Candidates from a set of 12 crystals of four elements are calculated one at a time with GLLB-SC in GPAW 26.7.0, until one shows a minimum direct gap of 4.5 eV within 0.1 eV. The calculations start from structures relaxed with r2SCAN. We list the known mean atomic mass of all candidates below.

| candidate | structure | mean atomic mass (u) |
|---|---|---|
| Sr2ZrTiO6 | Fm-3m | 41.03 |
| ZnCd2HgS4 | Pm | 77.38 |
| Cs2InAgCl6 | Fm-3m | 70.12 |
| ZrSnSe2S2 | P-4 | 72.00 |
| Al2GaInP4 | Pm | 45.30 |
| BaCdSbF | P4/nmm | 97.62 |
| Ba2HfTiO6 | Fm-3m | 59.70 |
| MgCd5SeS5 | Cm | 68.80 |
| Y2SiGeO7 | Cm | 35.50 |
| ZnAlGaS4 | I-4 | 41.48 |
| Sr2ZrTiO6 | Pmm2 | 41.03 |
| TiGeN2O | Cc | 32.90 |

For crystals of four elements, earlier results link a higher mean atomic mass to a smaller minimum direct gap in most cases, which directs the search.

The first candidate, MgCd5SeS5, gives 2.5 eV.

Being below the target, this points to a crystal with a lower mean atomic mass, and Al2GaInP4, at 45.30 u, yields 2.5 eV.

To bring the value up, we select TiGeN2O, whose mean atomic mass of 32.90 u is lower, and obtain 4.5 eV.

The calculation for TiGeN2O gives 4.5 eV, which meets the target.